Question: which of 10 crystals of space group P4/mmm has a net spin moment per atom of 1.579 μB, within 0.020 μB? Method: rVV10 in the unnamed plane-wave code, one candidate per run.

Below is the volume per atom for every candidate. These values were calculated earlier.

```json
[
  {"candidate": "MnIr", "volume per atom (Å³)": 13.44},
  {"candidate": "CsLiCoF4", "volume per atom (Å³)": 16.27},
  {"candidate": "Al2CoAg", "volume per atom (Å³)": 14.26},
  {"candidate": "ZnFe2Pd", "volume per atom (Å³)": 13.72},
  {"candidate": "Sr2TiRuO6", "volume per atom (Å³)": 12.38},
  {"candidate": "MnCl2", "volume per atom (Å³)": 28.22},
  {"candidate": "CoHgPb2O4", "volume per atom (Å³)": 17.09},
  {"candidate": "CsLiCuF4", "volume per atom (Å³)": 16.03},
  {"candidate": "Ba2TiRuO6", "volume per atom (Å³)": 13.16},
  {"candidate": "Ca2TiRuO6", "volume per atom (Å³)": 11.90}
]
```

Among crystals of space group P4/mmm, those with a larger volume per atom mostly have a larger net spin moment per atom. The search uses this as a guide.

1. The first run is for Ba2TiRuO6. Its net spin moment per atom is 0.080 μB.
2. This is too low. A crystal with a larger volume per atom is next: MnCl2, with 28.22 Å³. It gives 1.572 μB.

This crystal is the one sought. The search ends.